The lattice parameter b of HfNbSe4 (P2/m) should reach 3.567 Å, within 0.003 Å. The pressure needed for this is found from r2SCAN+D3(BJ) calculations in VASP. Calculations are available only at the following settings: 0, 1, 2, 3 and 4 GPa.

A first run is made at 0 GPa. It gives 3.600 Å.

It is known that pressure usually shortens the lattice parameters. As the value is too high, the search moves to 2 GPa and obtains 3.568 Å. With this value inside the tolerance, the search is complete after two runs.